Goal: a formation energy of −0.08 eV/atom, within 0.02 eV/atom, among 11 crystals of space group I4/mmm. Candidates are calculated singly with mBEEF in VASP.

The volume per atom of every candidate is already known from earlier calculations. The table lists these values.

```json
[
  {"candidate": "Ta3Mo2", "volume per atom (Å³)": 16.377},
  {"candidate": "Ta3Nb2", "volume per atom (Å³)": 17.384},
  {"candidate": "Hf6Ta", "volume per atom (Å³)": 20.808},
  {"candidate": "Ta3W2", "volume per atom (Å³)": 16.413},
  {"candidate": "NbAl3", "volume per atom (Å³)": 15.568},
  {"candidate": "InAu2", "volume per atom (Å³)": 18.848},
  {"candidate": "TaAl3", "volume per atom (Å³)": 15.387},
  {"candidate": "Sn3Te2Se", "volume per atom (Å³)": 30.286},
  {"candidate": "TaNb6", "volume per atom (Å³)": 17.492},
  {"candidate": "TiAl3", "volume per atom (Å³)": 15.562},
  {"candidate": "Ti2Ta3", "volume per atom (Å³)": 17.003}
]
```

For crystals of space group I4/mmm, earlier results link volume per atom and formation energy: where the volume per atom is larger, the formation energy is mostly higher. This trend guides the choice.

1. The first candidate is Ti2Ta3, with a formation energy of 0.11 eV/atom.
2. Too high, so we move to a smaller volume per atom. For TaAl3, with 15.387 Å³, the result is −0.34 eV/atom.
3. A straight line through the last two results puts the target at a volume per atom of about 16.321 Å³. Of the remaining candidates, Ta3Mo2 comes nearest, at 16.377 Å³, and gives −0.18 eV/atom.
4. Below the target: the next choice is Ta3W2, with a larger volume per atom of 16.413 Å³, giving −0.09 eV/atom.

That meets the tolerance. The search ends here after four runs.